Finding a crystal with a target Young's modulus among crystals that contain sodium

We searched 11 crystals that contain sodium for one with a Young's modulus of 60.3 GPa, to within 3.0 GPa. Candidates were calculated one after the other with SevenNet-l3i5 in SevenNet. Earlier calculations give the formation energy of every candidate. These values are collected in the table below.

```
candidate   structure  formation energy (eV/atom)
NaLiY2Se4          Cm                     -1.6751
NaAlSi         P4/nmm                     -0.1158
NaO3           I4/mcm                     -0.5637
NaHf2BiO6       Fm-3m                     -2.5253
NaNb2CuO6          R3                     -2.0899
Na2TeO4          Fddd                     -1.3587
Na2BeO2        I4/mmm                     -1.7985
Na2TaNbO6          C2                     -2.4961
NaYZr2O6         Pmm2                     -3.0489
Na2SrCdSb2     Pmc2_1                     -0.6258
Na7LiO8          C2/m                     -1.0556
```

In earlier results for crystals that contain sodium, the formation energy and the Young's modulus mostly move in opposite directions, so that a higher formation energy goes with a lower Young's modulus. We use this to pick candidates.

For the first candidate, Na2TaNbO6, the calculation yields a Young's modulus of 66.0 GPa.

Too high a value calls for a higher formation energy. The next candidate is Na2BeO2, at -1.7985 eV/atom, and it gives 58.7 GPa.

The search is complete: this is the crystal being looked for.